Using r2SCAN in the unnamed plane-wave code, we calculate the band gap of 15 crystals that contain lanthanum one by one until one comes within 0.200 eV of 1.199 eV.

The table below lists the volume per atom for each candidate, as found in earlier calculations.

```
candidate,structure,volume per atom (Å³)
LaScAl2O6,R32,10.3
LaTiNO2,Pmma,12.3
LaLuS3,Pnma,24.4
La2GaNiSb4,P-4m2,25.5
La2Al3In,Pmm2,25.4
Ca2LaRuO6,R-3,14.0
LaRh3B,Pm-3m,15.4
LaWO4,Cmmm,14.4
LaRuC,P4/nmm,19.7
LaAgO2,I4_1/amd,16.7
RbLaSeO,Pmm2,32.2
Na2La2Si3O10,I4/mmm,10.7
LaAl,CsCl type,27.7
LaCdNiSi,Cmmm,20.5
LaAlSnPbO6,F-43m,12.1
```

The choice is guided by a trend seen in earlier results for crystals that contain lanthanum: the ones with a larger volume per atom mostly have a smaller band gap.

The first candidate, LaAgO2, gives 0.654 eV. Too low, so the next candidate should have a smaller volume per atom. We take LaWO4 (14.4 Å³) and get 0.000 eV. The result for LaWO4 moved away from the target, against the rule of thumb, so the volume per atom is not all that counts here. We carry on with the search. To bring the value up, we choose a crystal with a smaller volume per atom, namely LaScAl2O6 (10.3 Å³). The result is 4.221 eV. Drawing a straight line through the last two points, the target should be near a volume per atom of 13.2 Å³. We take Ca2LaRuO6 (14.0 Å³), the nearest one left, and get 1.159 eV. The result falls inside the tolerance, so this crystal is the one we were after.